This study seeks the strain along [001] under uniaxial stress that brings the minimum direct gap of AlP (zinc blende) to 3.03 eV, within 0.01 eV, by means of PBEsol calculations with Elk 10.4.9. In the present work, only the settings 0, +0.8, +1.6 and +2.4 % were accessible to calculation.

The search starts at 0 % and returns 3.16 eV. A result that is too high at the outermost setting leaves only one direction open. The subsequent run therefore used +0.8 %, for which the value was 3.12 eV.

A linear estimate from the last two runs gives about +2.60 %. The nearest setting that can be used is +2.4 %, yielding 3.03 eV. The value thus meets the target of 3.03 eV within the stated tolerance, and the search ends here after three runs.